Among 11 crystals that contain indium, which has a longitudinal speed of sound of 3.71 km/s, within 0.10 km/s? We calculate the longitudinal speed of sound for one candidate after another with MACE-MPA-0 in MACE 0.3.16.

Earlier calculations give the following values of mean nearest-neighbour distance for the candidates.

<table>
<tr><th>candidate</th><th>structure</th><th>mean nearest-neighbour distance (Å)</th></tr>
<tr><td>ThInIr</td><td>P-62m</td><td>2.912</td></tr>
<tr><td>AlGaIn6P8</td><td>Pm</td><td>2.508</td></tr>
<tr><td>LiInTe2</td><td>P3m1</td><td>2.753</td></tr>
<tr><td>In3Ni2Cu</td><td>Cmmm</td><td>2.645</td></tr>
<tr><td>Y2InTl5</td><td>I4/mmm</td><td>3.360</td></tr>
<tr><td>ZnIn4CuO8</td><td>F-43m</td><td>2.098</td></tr>
<tr><td>In3Ag2</td><td>P-3m1</td><td>2.886</td></tr>
<tr><td>In2BAsP2</td><td>I-4m2</td><td>2.360</td></tr>
<tr><td>InAgBi2</td><td>P-6m2</td><td>3.002</td></tr>
<tr><td>ZrInNi2</td><td>P6_3/mmc</td><td>2.603</td></tr>
<tr><td>GaInSb2</td><td>P-4m2</td><td>2.742</td></tr>
</table>

Among crystals that contain indium, a larger mean nearest-neighbour distance mostly goes with a lower longitudinal speed of sound, according to earlier results. The search uses this rule.

The first run concerns Y2InTl5 and gives 2.82 km/s. The result falls short of the target. We therefore choose InAgBi2, whose mean nearest-neighbour distance is smaller (3.002 Å), and obtain 2.49 km/s. Contrary to the expected trend, InAgBi2 lies further from the target. The mean nearest-neighbour distance alone does not decide the outcome, and we proceed. To raise the result, In3Ni2Cu is tried, with a smaller mean nearest-neighbour distance of 2.645 Å. It gives 4.21 km/s. From the last two results, a linear estimate gives a mean nearest-neighbour distance of roughly 2.749 Å. Among the candidates left, LiInTe2 is nearest with 2.753 Å. The result is 2.69 km/s. A straight line through the last two results puts the target at a mean nearest-neighbour distance of about 2.681 Å. Of the remaining candidates, GaInSb2 comes nearest (2.742 Å). It gives 3.68 km/s. This is the required crystal. The search took five runs.